The aim is to find the strain along [110] under uniaxial stress that gives MgSc (CsCl type) a transverse strain of 0.202 %, to within 0.040 %. Runs with PET-MAD-S 1.6 in UPET 0.3.1 settle the question. Runs are available only at the following settings: -1.6, -0.8, +0.8 and +1.6 %.

A first run at +0.8 % yields −0.186 %. So far the result is too low. It is known that a crystal that is stretched in one direction usually shrinks across it, which points the search toward −0.8 %. That run gives 0.209 %. The result lies within the tolerance, and the search is finished. To hit 0.202 % exactly, interpolation between the runs gives a setting of about −0.772 %.